The task: find the strain along [001] under uniaxial stress that gives BaSnO3 (cubic perovskite) a band gap of 2.45 eV, within 0.01 eV. We calculate with B1WC in VASP 6.6.1. We can run the calculation only at -1, 0, +1 and +2 %.

At 0 % the calculation gives 2.53 eV.

Too high. To find the direction we need a second point. At +2 % the result is 2.38 eV.

A straight line through the last two runs reaches the target at about +1.1 %. The nearest available setting is +1 %. It gives 2.45 eV.

This is close enough. We end the search here.